# Ga4Cl7 (R-3m): band gap against pressure

At which pressure does the band gap of Ga4Cl7 (R-3m) come to 2.77 eV? The answer is found by calculations with rev-vdW-DF2 in CP2K 2026.2. A deviation of up to 0.01 eV is accepted. Structure relaxation was done in a separate step with r2SCAN. Runs are possible only at the following settings: 0, 2, 4 and 6 GPa.

The search starts at 6 GPa. The result is 2.68 eV. An extreme setting was used first. Its result is too low. This leaves the settings on one side only. The workflow selects 2 GPa from them and obtains 2.85 eV.

The last two results define a straight line. This line meets the target at about 3.9 GPa. The next run uses the nearest setting, 4 GPa, and gives 2.77 eV. The target of 2.77 eV is reached within the tolerance. The search stops after three runs.